The task is to find, among 11 crystals of space group P2/m that contain selenium, one whose density of states near the Fermi level equals 0.56 states/eV per atom within 0.02 states/eV per atom. Calculations with r2SCAN+D3(BJ) in VASP are done one candidate at a time.

Earlier calculations give the volume per atom for every candidate. The following table lists them.

\begin{tabular}{lr}
\hline
candidate & volume per atom (Å³) \\
\hline
TaSnSe4 & 25.03 \\
ZrSnSe4 & 26.07 \\
HfSnSe4 & 25.90 \\
HfNbSe4 & 23.30 \\
NbPtSe4 & 22.43 \\
HfPtTe2Se2 & 26.65 \\
HfSnSe2S2 & 24.51 \\
TiSnSe4 & 24.22 \\
ZrHfTe2Se2 & 28.33 \\
TaPtSe4 & 22.69 \\
VSnSe4 & 23.30 \\
\hline
\end{tabular}

We draw on earlier results for crystals of space group P2/m that contain selenium. In these, a larger volume per atom usually comes with a lower density of states near the Fermi level. The search is guided accordingly.

First, ZrSnSe4 is calculated. Its density of states near the Fermi level is 0.16 states/eV per atom. Too low. We move to a smaller volume per atom and select NbPtSe4, with 22.43 Å³. There the value is 0.55 states/eV per atom. The result matches the target of 0.56 states/eV per atom. This crystal is the one sought.